We have 11 crystals of space group P3m1 and want one whose Debye temperature is 306.06 K, give or take 20.00 K. We calculate the Debye temperature for one candidate after another with PBEsol+D3(BJ) in SIESTA.

We start with what we have, the mean atomic mass of every candidate:

```
candidate  mean atomic mass (u)
Cd2HgSe3                 110.39
InAlN2                    42.45
Al2PN                     24.74
Cd2HgTe3                 134.70
AlIn5P6                   65.58
Ga2AsP                    61.34
Al3P2N                    26.15
AlInAs2                   72.91
Ga3As2P                   65.00
AlInP2                    50.94
GeSiC2                    31.18
```

For crystals of space group P3m1, earlier results tell us something useful: when the mean atomic mass is higher, the Debye temperature is mostly lower. So we let the mean atomic mass steer the search.

Our first calculation, for GeSiC2, gives a Debye temperature of 883.13 K.

That is too high, so we pick a crystal with a higher mean atomic mass: Cd2HgSe3, at 110.39 u, which gives 149.74 K.

Too low. We move to a lower mean atomic mass and take AlInAs2, whose mean atomic mass is 72.91 u. It gives 289.74 K.

That is the one we want, so we stop the search after three runs.